The task is to find which of 12 crystals that contain nitrogen has a mean nearest-neighbour distance of 2.1947 Å, to within 0.0100 Å. The mean nearest-neighbour distance is calculated for one candidate at a time with LDA in VASP. Each candidate's mean atomic mass is known in advance, as shown here.

\begin{tabular}{lr}
\hline
candidate & mean atomic mass (u) \\
\hline
AlB5PN5 (P3m1) & 15 \\
TiVMoN3 (P3m1) & 39 \\
Al3Ga5As5N3 (P3m1) & 53 \\
GaIn5N6 (P31m) & 61 \\
HfNbN2 (P-3m1) & 75 \\
Al3In3P2N4 (P3m1) & 45 \\
Zr3V2CN4 (R-3m) & 44 \\
TaNb3CN3 (P4mm) & 64 \\
AlGa4InN6 (Cm) & 42 \\
GaInN2 (Cm) & 53 \\
Mn2CrGaN (P4/mmm) & 49 \\
GaIn3N4 (Cm) & 59 \\
\hline
\end{tabular}

Earlier results for crystals that contain nitrogen show that those with a higher mean atomic mass mostly have a larger mean nearest-neighbour distance. This guides the choice of candidates.

The first candidate is GaIn5N6, with a mean nearest-neighbour distance of 2.0496 Å.

The value falls short of the target. We therefore moved to HfNbN2, whose mean atomic mass is higher at 75 u, and obtained 2.1912 Å.

This crystal meets the requirement, and no further candidates need checking.